Screening of crystals of space group F-43m that contain oxygen for a target density

From 13 crystals of space group F-43m that contain oxygen, a crystal with a density of 5.1 g/cm³, within 0.1 g/cm³, was sought. Each candidate was calculated individually with SevenNet-0 in SevenNet 0.13.0.

Known values of the mean atomic mass for all candidates were as follows.

| candidate | mean atomic mass (u) |
|---|---|
| BaSrDySbO6 | 61 |
| Zr6SnPbO8F12 | 44 |
| BaSeO4 | 47 |
| Cd4SiSnO8 | 52 |
| HfNbSnPbO6 | 69 |
| ZnCuO2 | 40 |
| BaCaZrTiO6 | 41 |
| SrSeO4 | 38 |
| CaLaTiAlO6 | 35 |
| SrDyMgSbO6 | 49 |
| MgAl4CuO8 | 23 |
| CaZrSnPbO6 | 55 |
| BaSrHfNbO6 | 59 |

Candidates were selected using the trend found earlier for crystals of space group F-43m that contain oxygen: a higher mean atomic mass mostly came with a higher density. A first calculation for SrDyMgSbO6 yielded a density of 5.7 g/cm³. Since the value exceeded the target, the next candidate had a lower mean atomic mass. This was Zr6SnPbO8F12 (44 u), which gave 6.0 g/cm³. The rule of thumb failed for Zr6SnPbO8F12, whose result lay further from the target. The mean atomic mass alone was therefore not decisive, and the search went on. As the last result was too high, the search moved to a lower mean atomic mass and took CaLaTiAlO6 (35 u), giving 5.1 g/cm³. This matched the target of 5.1 g/cm³ within the tolerance, so this crystal was the one being looked for.